### Selecting among crystals of space group P4/mmm by formation energy

This section looks for one among 11 crystals of space group P4/mmm with a formation energy of -2.478 eV/atom, within 0.090 eV/atom. Candidates are calculated one at a time with PBE in Quantum ESPRESSO.

Earlier calculations give the mean nearest-neighbour distance for every candidate. They are listed below.

| candidate | mean nearest-neighbour distance (Å) |
|---|---|
| ZrTiPb2O6 | 2.1608 |
| Fe2Co2NiPt | 2.4565 |
| GaAlN2 | 2.0880 |
| Zr2AgSbO6 | 2.2191 |
| Sr2RuSnO6 | 2.1700 |
| LaYGa2O6 | 2.0889 |
| Sc2HfPbO6 | 2.1446 |
| ZrGe2SnO6 | 2.2069 |
| Al3Ni9C | 2.2383 |
| NbAlCo2 | 2.5227 |
| Ga3Ni9C | 2.2463 |

Earlier results for crystals of space group P4/mmm show that those with a larger mean nearest-neighbour distance mostly have a higher formation energy. This guides the choice.

The search starts with Zr2AgSbO6. It gives -2.077 eV/atom. Since this is too high, ZrTiPb2O6 is chosen next. Its mean nearest-neighbour distance, 2.1608 Å, is smaller. It gives -2.327 eV/atom. On a straight line through the last two points, the target lies at a mean nearest-neighbour distance of about 2.1256 Å. Sc2HfPbO6, with 2.1446 Å, is nearest among those left. Its result is -2.483 eV/atom. So this crystal meets the target of -2.478 eV/atom. The search stops.